# Searching crystals with the zinc-blende structure for a chosen mean nearest-neighbour distance

This search goes through 12 crystals with the zinc-blende structure to find one whose mean nearest-neighbour distance is 2.666 Å, within 0.040 Å. Candidates are run one at a time with PBEsol in VASP. To guide the choice, here is the mean atomic mass of every candidate, known before the search.

| candidate | mean atomic mass (u) |
|---|---|
| ZnN | 40 |
| FeO | 36 |
| RbBr | 83 |
| SnP | 75 |
| SnSe | 99 |
| CuCl | 49 |
| CdSe | 96 |
| CdTe | 120 |
| PdSe | 93 |
| AlN | 20 |
| ScP | 38 |
| PtGe | 134 |

For crystals with the zinc-blende structure, earlier results suggest that the mean nearest-neighbour distance is mostly larger when the mean atomic mass is higher. The choice of candidates follows this trend.

1. Our first calculation, for ScP, gives a mean nearest-neighbour distance of 2.543 Å.
2. Since the value is too low, we pick ZnN, whose mean atomic mass is higher at 40 u. The calculation gives 1.957 Å.
3. The result for ZnN does not follow the rule of thumb and moves away from the target. We keep in mind that the mean atomic mass is not the only factor and go on. Since the value is too low, we pick SnSe, whose mean atomic mass is higher at 99 u. The calculation gives 2.882 Å.
4. The linear estimate from the last two results is a mean atomic mass of about 85 u. We take RbBr, the nearest candidate left with 83 u, and obtain 3.311 Å.
5. Here the rule of thumb fails: the result for RbBr lies further from the target. The mean atomic mass is only part of the picture, and the search continues. Since the value is too high, we pick CuCl, whose mean atomic mass is lower at 49 u. The calculation gives 2.293 Å.
6. The result is below the target. We move to a crystal with a higher mean atomic mass, SnP at 75 u, and obtain 2.650 Å.

That settles it after six runs: this crystal is the one we were looking for.